**Search among crystals that contain sodium for a set band gap**

There are 9 crystals that contain sodium. We need one with a band gap of 3.7 eV within 0.1 eV. Each candidate is run separately with revTPSS in VASP. Geometry relaxation was done with a different method, PBEsol, before these calculations.

The table lists the known mean atomic mass of each candidate.

| candidate | structure | mean atomic mass (u) |
|---|---|---|
| NaLiBi2O6 | R32 | 54 |
| NaNb2AgO6 | R3 | 41 |
| Na2TeO4 | Cmcm | 34 |
| Na4Au2SeC | Amm2 | 72 |
| NaInS2 | R-3m | 50 |
| Na2SeO4 | Cmcm | 27 |
| Na4Au2CS | Amm2 | 66 |
| Na6ZnTl2 | C2/m | 68 |
| Na2SO4 | Cmcm | 20 |

Guide for the choice: among crystals that contain sodium, a higher mean atomic mass has mostly come with a smaller band gap in earlier results.

The first run is on Na6ZnTl2. It gives 0.0 eV.

Below target. Next candidate: Na2SeO4, whose mean atomic mass is lower at 27 u. Result: 3.7 eV.

That matches the target of 3.7 eV. This is the crystal sought.